**Finding the biaxial strain in the (0001) plane at which ScAlGaInO6 (R3) reaches a given in-plane stress**

Which biaxial strain in the (0001) plane gives ScAlGaInO6 (R3) an in-plane stress of −6.05 GPa, within 1.00 GPa? Runs with PET-OMAD-S in UPET settle the question. Calculations are available only at the following settings: -3, -1.5, +1.5 and +3 %.

At +1.5 %, the first run yields 6.01 GPa. The result is too high, and because more stretching needs more tensile stress, the next setting is −1.5 %. It yields −6.49 GPa. With this value inside the tolerance, the search is complete after two runs.